# Finding the biaxial strain in the (11-20) plane at which NiAuPdSn (P3m1) attains a target volume per atom

The question here is at which biaxial strain in the (11-20) plane the volume per atom of NiAuPdSn (P3m1) reaches 17.56 Å³, within 0.01 Å³. I answered it with PBEsol calculations in GPAW 26.7.0. I could run the calculations only at the following settings: -2.4, -1.2, 0, +1.2 and +2.4 %.

The starting point was 0 %, where the value came out as 17.76 Å³.

The last result was too high, and because stretching a crystal usually gives it more volume, the following run used −1.2 %. It returned 17.67 Å³.

From a straight line through the previous two runs, I estimated about −2.7 %. The nearest setting available was −2.4 %, where the value came out as 17.56 Å³.

This is within the tolerance, so the search ended there after three runs.